## Finding a crystal with a chosen effective hole mass among crystals that contain aluminium

Which of 11 crystals that contain aluminium has an effective hole mass of 0.14 mₑ, within 0.02 mₑ? To answer this, the effective hole mass is calculated for one candidate at a time with PW91 in SIESTA. Before these calculations, the crystal structures were relaxed with PBEsol.

Previous calculations give the minimum direct gap for each of the candidates. These values are set out in the table that follows.

| candidate | structure | minimum direct gap (eV) |
|---|---|---|
| AlB2PN2 | Cm | 1.609 |
| Sc2AlGaN4 | R3m | 1.462 |
| ScAlN2 | R-3m | 2.571 |
| AlGa4AsP4 | Imm2 | 1.520 |
| Al5GaAs6 | P3m1 | 1.340 |
| Al5GaN6 | P3m1 | 3.619 |
| AlGaB2N4 | Amm2 | 3.280 |
| AlGa2As3 | P3m1 | 0.719 |
| TaNbAl2O8 | Cm | 3.826 |
| ScAlGaN3 | I4mm | 0.800 |
| YScAlN3 | I4mm | 0.480 |

Among crystals that contain aluminium, a larger minimum direct gap has mostly gone with a larger effective hole mass in earlier results, and the choice of candidates is guided by this. The first calculation, for Al5GaN6, yields 0.76 mₑ. The value is too high. A crystal with a smaller minimum direct gap is taken next, ScAlN2 (2.571 eV), and gives 0.48 mₑ. Joining the last two results by a straight line gives a minimum direct gap of about 1.298 eV for the target. Al5GaAs6, with 1.340 eV, is the closest of those remaining and gives 0.25 mₑ. The last two results, taken on a straight line, point to a minimum direct gap of about 0.751 eV. Of those still untried, AlGa2As3 (0.719 eV) lies closest, and it gives 0.14 mₑ. Being within the tolerance, this crystal satisfies the search, and no further candidates are examined.